Among 12 crystals of space group P3m1, which one has an effective hole mass of 0.725 mₑ, within 0.030 mₑ? LDA calculations in VASP 6.6.1 are run for one candidate at a time.

Earlier calculations give the band gap of each candidate:

| candidate | band gap (eV) |
|---|---|
| HfCdN2 | 1.3 |
| GaB2PN2 | 0.6 |
| ZnSiN2 | 0.9 |
| Mg3ZnO4 | 2.2 |
| GaBSbP | 0.6 |
| MgZn4CdSe6 | 1.1 |
| Mg3ZnS4 | 2.6 |
| Ga4In4Se7S | 0.4 |
| Mg3ZnSe4 | 1.9 |
| ScAl2GaN4 | 2.8 |
| SiSeS | 0.5 |
| ScGaBN3 | 2.4 |

Trend for crystals of space group P3m1: larger band gap, mostly larger effective hole mass. Used to guide the search. The search starts with SiSeS. The result is 0.513 mₑ. Too low. Next is a crystal with a larger band gap, HfCdN2 at 1.3 eV. Result: 0.379 mₑ. HfCdN2 goes against the rule of thumb. Its result is further from the target. The band gap alone does not decide. The search continues. Since the value is too low, the search turns to a larger band gap, choosing ScGaBN3 (2.4 eV). It gives 0.708 mₑ. This crystal meets the target. Done.